The question here is which of 10 crystals that contain zirconium has a volume per atom of 20.9 Å³, within 0.4 Å³, where the volume per atom is calculated with PET-MAD-S 1.6 in UPET one candidate at a time.

The following table lists the mean atomic mass of all candidates, which is already available.

```
candidate	structure	mean atomic mass (u)
ZrPtGe	P4/nmm	119.6
Sr2ZrTiO6	P4/mmm	41.0
ZrTi2Pb3O9	Pmm2	63.5
Zr2HfTiS8	C222	55.4
Zr2Hf2PC3	R-3m	75.8
ZrHfRe4	P6_3mc	169.1
Zr4TiC5	C2/m	47.3
Zr4HfN5	I4/m	61.3
ZrHfCu2Si4	P4mm	63.6
Zr5Bi4	P6_3/mcm	143.6
```

Since earlier results for crystals that contain zirconium show that those with a higher mean atomic mass mostly have a larger volume per atom, we let the mean atomic mass guide which candidate comes next.

A first calculation for ZrTi2Pb3O9 gives a volume per atom of 13.5 Å³.

Because the result is too low, we choose Zr5Bi4 next, whose mean atomic mass of 143.6 u is higher. Its value is 23.9 Å³.

The linear estimate from the last two results is a mean atomic mass of about 120.5 u, so we take ZrPtGe, whose mean atomic mass of 119.6 u is nearest among those left. It gives 21.0 Å³.

That matches the target of 20.9 Å³ closely enough, and this crystal is the one the search was after.